Task: determine the biaxial strain in the (0001) plane for which the phonon-limited hole mobility at 300 K of SnS2 (CdI2 type) equals 17.91 cm²/(V s) to within 0.40 cm²/(V s), using PBE+D3(BJ) calculations in Quantum ESPRESSO. Mobilities combine HSE06 bands (VASP) with GGA electron–phonon couplings (Quantum ESPRESSO). The available settings are -1, -0.5, 0, +0.5 and +1 %. Runs cannot be performed anywhere else.

A first calculation at 0 % yields 15.77 cm²/(V s). This is too low, and one run does not show which way to go, so a second run is made at -1 %. It gives 12.22 cm²/(V s). A straight line through the last two runs reaches the target at about +0.60 %. The nearest available setting is +0.5 %, which gives 18.07 cm²/(V s). The result agrees with the target of 17.91 cm²/(V s) within the tolerance, so no further runs are needed.